### Finding the biaxial strain in the (0001) plane that gives WMoB4 (P-3m1) a chosen volume per atom

We want the volume per atom of WMoB4 (P-3m1) to equal 8.90 Å³, within 0.02 Å³. The setting we vary is the biaxial strain in the (0001) plane. Each run is a PBEsol calculation in VASP. Only the following settings can be chosen for a run: -1.2, 0, +1.2 and +2.4 %.

Let us start with +1.2 %. The result is 9.22 Å³. The current value is too high. Here the physics helps, since stretching a crystal usually gives it more volume. The next setting is therefore 0 %. It gives 9.05 Å³. Draw a straight line through the last two runs. It reaches the target at about -1.1 %. The nearest available setting is -1.2 %, which gives 8.89 Å³. This is within the tolerance. So the search stops here.